Dependence of the Fermi velocity of MnNiPdPt (Pmmm) on the pressure and choice of a working point

The question here is which pressure gives MnNiPdPt (Pmmm) a Fermi velocity of 3.373 ×10⁵ m/s, to within 0.020 ×10⁵ m/s. Calculations with PBE, run in FLEUR MaX-R8.1, are used to answer it. Calculations are available only at the following settings: 0, 4, 8 and 16 GPa.

Starting at 0 GPa, the result is 3.523 ×10⁵ m/s. The value obtained at the extreme setting used first is too high. This leaves only the settings on one side to be examined, beginning with 4 GPa, for which the calculation gives 3.475 ×10⁵ m/s. A straight line through the last two runs reaches the target at about 12.5 GPa. The nearest available setting is 16 GPa, which gives 3.320 ×10⁵ m/s. Since the results at 4 GPa and 16 GPa bracket the target, 8 GPa is chosen in between and yields 3.417 ×10⁵ m/s. The target of 3.373 ×10⁵ m/s is bracketed by the neighbouring settings 8 GPa and 16 GPa, but it is reached by neither of them within the tolerance. The smaller deviation belongs to 8 GPa, with 3.417 ×10⁵ m/s. Drawing a straight line between the two results, the target would lie at about 11.6 GPa.

Each run mentioned above appears once in the table below, in the order of execution.

| pressure (GPa) | mean Fermi velocity (×10⁵ m/s) |
|---|---|
| 0 | 3.523 |
| 4 | 3.475 |
| 16 | 3.320 |
| 8 | 3.417 |